The 12 crystals that contain tin considered here are calculated one at a time with r2SCAN+rVV10 in VASP 6.6.1, until one gives a mean nearest-neighbour distance of 2.8179 Å within 0.0200 Å. Each candidate's mean atomic mass, known beforehand, is given in the table below.

```json
[
  {"candidate": "Sn3N4", "structure": "I-43d", "mean atomic mass (u)": 58.88},
  {"candidate": "NaScSn2O6", "structure": "P4/mmm", "mean atomic mass (u)": 40.14},
  {"candidate": "GeSnPb2F8", "structure": "P4mm", "mean atomic mass (u)": 63.14},
  {"candidate": "Cu3Sn", "structure": "Pmmn", "mean atomic mass (u)": 77.34},
  {"candidate": "SiSn", "structure": "Cm", "mean atomic mass (u)": 73.40},
  {"candidate": "Si5Ge3Sn2C4", "structure": "R3m", "mean atomic mass (u)": 45.98},
  {"candidate": "MgCd2Sn3O6", "structure": "P4mm", "mean atomic mass (u)": 58.44},
  {"candidate": "TaSnTe4", "structure": "P2/m", "mean atomic mass (u)": 135.01},
  {"candidate": "GeSn3C4", "structure": "Pmm2", "mean atomic mass (u)": 59.60},
  {"candidate": "SnS", "structure": "Cmc2_1", "mean atomic mass (u)": 75.38},
  {"candidate": "SrSnS3", "structure": "P6_3mc", "mean atomic mass (u)": 60.50},
  {"candidate": "Li2MnSnS4", "structure": "Pc", "mean atomic mass (u)": 39.47}
]
```

Earlier results for crystals that contain tin show that those with a higher mean atomic mass mostly have a larger mean nearest-neighbour distance. This guides the choice of candidate. The first calculation, for SrSnS3, yields 2.6398 Å. The result falls short of the target. The next candidate is therefore Cu3Sn, whose mean atomic mass is higher at 77.34 u, and it yields 2.6056 Å. The value for Cu3Sn departs from the target rather than approaching it, so the mean atomic mass is only a partial guide. With the result below the target, TaSnTe4 follows, having a mean atomic mass of 135.01 u, which is higher. Its result is 2.8252 Å. With the target of 2.8179 Å met within the tolerance, the search ends here, after three runs, with this crystal.